Target: a band gap of 4.019 eV for Y2HfO5 (Cmcm), within 0.010 eV. Setting varied: biaxial strain in the (001) plane. Method: PBEsol in VASP. Values are available at -1.2, 0, +1.2 and +2.4 %. Other settings have no entries.

Run 1 is at 0 %. The result is 4.217 eV. This is above the target, and the direction is not yet known. The next run is at +1.2 % and gives 4.123 eV. A linear estimate from the last two runs gives about +2.5 %. We run at the nearest setting, +2.4 %, and get 4.012 eV. The run at +2.4 % gives 4.012 eV and meets the target of 4.019 eV. It took three runs in all.